What we want is the pressure at which GaAs (zinc blende) has a mean nearest-neighbour distance of 2.416 Å, give or take 0.002 Å. To find it, we run Tersoff calculations in LAMMPS 22 Jul 2025. The runs available to us cover 0, 1, 2 and 3 GPa, and nothing in between.

First we try 0 GPa, which gives 2.448 Å.

Here is the reasoning. The value is too high, and pressure usually brings the atoms closer together. Following that, we pick 1 GPa and get 2.437 Å.

A straight line through the last two runs hits the target at about 2.9 GPa. The nearest available setting is 3 GPa, and there we get 2.417 Å.

That is within the tolerance, so we stop.